## Selection of crystals that contain antimony by volume per atom

The aim is to identify, among 11 crystals that contain antimony, a crystal with a volume per atom within 0.600 Å³ of 25.897 Å³. The volume per atom is obtained with MACE-MPA-0+D3(BJ) in MACE for a single candidate at a time. Each candidate is listed below with its mean atomic mass, a quantity already known:

\begin{tabular}{lrr}
\hline
candidate & structure & mean atomic mass (u) \\
\hline
SbPO4 & P2\_1/m & 36.1 \\
Ba2InSbO6 & P4/mmm & 60.7 \\
Al2InSbAs2 & Imm2 & 73.4 \\
NbSbO4 & Pmn2\_1 & 46.4 \\
AuSbO4 & C2/c & 63.8 \\
SbSI & Pnma & 93.6 \\
Al2SbP & P-4m2 & 51.7 \\
BiSbI6 & R3 & 136.5 \\
MgSiSb2 & Pna2\_1 & 74.0 \\
BiSb5Se6 & P3m1 & 107.6 \\
Sb2TeSe2 & R-3m & 105.8 \\
\hline
\end{tabular}

The selection is guided by a trend found earlier for crystals that contain antimony: those with a higher mean atomic mass tend to have a larger volume per atom.

1. The search begins with SbSI. Its volume per atom is calculated to be 29.752 Å³.
2. Being too high, this result points to a crystal with a lower mean atomic mass. The choice falls on MgSiSb2 (74.0 u), which yields 29.907 Å³.
3. The calculation for MgSiSb2 does not follow the rule of thumb, as the result moves away from the target. Other factors besides the mean atomic mass are evidently involved, and further candidates are considered. As the result exceeds the target, the next candidate should have a lower mean atomic mass. Ba2InSbO6, with 60.7 u, gives 14.717 Å³.
4. On a linear estimate from the two most recent results, the target corresponds to a mean atomic mass near 70.5 u. The closest remaining candidate is Al2InSbAs2, at 73.4 u. Its result is 26.129 Å³.

This value agrees with the target of 25.897 Å³ within the tolerance, so this crystal is the one sought.